The aim is to find the strain along [100] under uniaxial stress at which the volume per atom of Al2Ru (I4/mmm) reaches 14.03 Å³, to within 0.01 Å³. Calculations with PBE in GPAW 26.7.0 are used for this. No settings other than -1.5, -1, -0.5 and 0 % are available for calculation.

First run: 14.05 Å³ at 0 %. -1 % is chosen next because the value is too high and stretching a crystal usually gives it more volume. It gives 13.99 Å³. The straight line through the two most recent runs meets the target at about -0.33 %. At -0.5 %, the nearest setting, the result is 14.02 Å³. This is within the tolerance, so the search ends.